**Finding the biaxial strain in the (001) plane that gives CaF2 (fluorite) a chosen band gap**

The question here is which biaxial strain in the (001) plane sets the band gap of CaF2 (fluorite) to 7.2 eV, within 0.1 eV, and we answer it with PBE calculations in Elk 10.4.9. A relaxation with PBEsol provides the crystal structures used here. Calculations are possible at 0, +1.5, +3 and +4.5 % and at no intermediate or further settings.

At +4.5 %, the first run yields 6.7 eV. A first result below the target at the outermost setting leaves only one direction open. The search therefore turns to +3 % and finds 6.9 eV. Continuing in the same direction, we calculate at +1.5 % and get 7.2 eV. This lies within the tolerance of the target, so the search ends.